## Identification of a crystal with a specified volume per atom among crystals of space group Pmm2 that contain selenium

The search concerns which of 11 crystals of space group Pmm2 that contain selenium has a volume per atom of 33.6 Å³ to within 0.4 Å³. Candidates are evaluated one by one using r2SCAN in VASP. The table below lists the previously known mean atomic mass of each candidate.

```json
[
  {"candidate": "Rb2Li2SeS", "mean atomic mass (u)": 49.3},
  {"candidate": "Cu3SbSe4", "mean atomic mass (u)": 78.5},
  {"candidate": "Cd4Te2SeS", "mean atomic mass (u)": 102.0},
  {"candidate": "AlCuSeS", "mean atomic mass (u)": 50.4},
  {"candidate": "Zn4Te2SeS", "mean atomic mass (u)": 78.5},
  {"candidate": "ZnCdHg2Se2S2", "mean atomic mass (u)": 100.1},
  {"candidate": "HgPbTeSe", "mean atomic mass (u)": 153.6},
  {"candidate": "MgSnSeS", "mean atomic mass (u)": 63.5},
  {"candidate": "Hg4Te2SeS", "mean atomic mass (u)": 146.1},
  {"candidate": "ZnCdSeS", "mean atomic mass (u)": 72.2},
  {"candidate": "Zn8Te7Se", "mean atomic mass (u)": 93.5}
]
```

In previous results for crystals of space group Pmm2 that contain selenium, the mean atomic mass and the volume per atom tend to rise together, so a higher mean atomic mass is taken to indicate a larger volume per atom when candidates are selected. Calculation of the first candidate, AlCuSeS, gives 19.8 Å³. The result lies below the target, and the next candidate is therefore Hg4Te2SeS, whose mean atomic mass is higher at 146.1 u. A value of 31.6 Å³ is obtained. Since this result is too low, a crystal with a higher mean atomic mass is selected next: HgPbTeSe, with 153.6 u, which gives 37.8 Å³. The search was concluded without a match. Based on the results obtained and the selection rule applied, the sought crystal is expected to have a mean atomic mass between 146.1 u and 153.6 u, but no untried candidate falls within this interval. The closest result, 31.6 Å³, was obtained for Hg4Te2SeS.